**Screening crystals of space group P3m1 that contain nitrogen for a chosen elastic constant C13**

The task is to find which of 14 crystals of space group P3m1 that contain nitrogen has an elastic constant C13 of 41 GPa, within 5 GPa. The elastic constant C13 is calculated for one candidate at a time, with PET-OMat-S in UPET.

Earlier calculations give the formation energy for every candidate. They are listed below.

| candidate | formation energy (eV/atom) |
|---|---|
| ZrHfAlN3 | -1.524 |
| MgGeN2 | -0.427 |
| Al3Ga4BAs4N4 | -0.223 |
| HfTaVN3 | -1.247 |
| ZrHfTiN3 | -1.782 |
| MgSiN2 | -0.880 |
| AlSbPN | -0.012 |
| MgSnN2 | -0.297 |
| Cr2WMoN4 | -0.491 |
| HfMoN | -0.829 |
| TiV2MoN4 | -1.075 |
| Ga3P2N | -0.242 |
| Al3In3PN5 | -0.454 |
| Ga8P3N5 | -0.262 |

The choice of candidates is guided by earlier results. For crystals of space group P3m1 that contain nitrogen, those with a higher formation energy mostly have a lower elastic constant C13.

The first run is for Al3Ga4BAs4N4. It gives 53 GPa. The target is lower than this. A higher formation energy is needed. AlSbPN, with -0.012 eV/atom, yields 41 GPa. This value is close enough to the target. No further crystal is checked.